Question: which of 10 crystals that contain antimony has a maximum zone-centre phonon frequency without LO shift of 335.3 cm⁻¹, within 20.0 cm⁻¹? Maximum zone-centre phonon frequency without LO shift was calculated one candidate at a time with SevenNet-0 in SevenNet.

The table lists the volume per atom for each candidate, from previous calculations.

| candidate | volume per atom (Å³) |
|---|---|
| GaSb (wurtzite) | 30.021 |
| Na2LiSbO4 (P-6m2) | 13.492 |
| Al3SbAs2 (I-4m2) | 25.472 |
| Gd2AuSb4 (P-4m2) | 27.163 |
| CaSbBr (Fmmm) | 30.295 |
| Zr2CuSbO6 (P4/mmm) | 13.929 |
| Al2SbAs (P-4m2) | 26.549 |
| Lu2GaPt8Sb (R3m) | 18.397 |
| GaBSb2 (R3m) | 22.945 |
| Ti2FeCoSb2 (R3m) | 17.104 |

In crystals that contain antimony, the volume per atom and maximum zone-centre phonon frequency without LO shift have mostly moved in opposite directions in earlier results: a larger volume per atom, a lower maximum zone-centre phonon frequency without LO shift. That is used to pick the next candidate.

The calculated maximum zone-centre phonon frequency without LO shift of CaSbBr, the first candidate, is 168.6 cm⁻¹. Since the value is too low, a smaller volume per atom is needed. Al3SbAs2, with 25.472 Å³, gives 326.2 cm⁻¹. That is close enough to 335.3 cm⁻¹ to be within the tolerance, so this crystal is the one sought.